## Choice of biaxial strain in the (0001) plane for a target density of HfAl2CdO6 (P-3m1)

The density of HfAl2CdO6 (P-3m1) should reach 6.263 g/cm³, within 0.010 g/cm³. The biaxial strain in the (0001) plane needed for this is found by PBE calculations in VASP 6.6.1. The available settings are limited to -1.5, 0, +1.5 and +3 %.

The run at 0 % comes first and gives 6.365 g/cm³. The result so far is too high. The search continues on the side indicated by the fact that stretching a crystal usually lowers its density, with +3 % giving 6.166 g/cm³. The last two runs, joined by a straight line, point to about +1.5 %. The nearest setting, +1.5 %, gives 6.266 g/cm³. This is within tolerance of the target, 6.263 g/cm³, and the search ends after three runs.

The runs, listed in the order in which they were made:

| strain (%) | density (g/cm³) |
|---|---|
| 0 | 6.365 |
| 3 | 6.166 |
| 1.5 | 6.266 |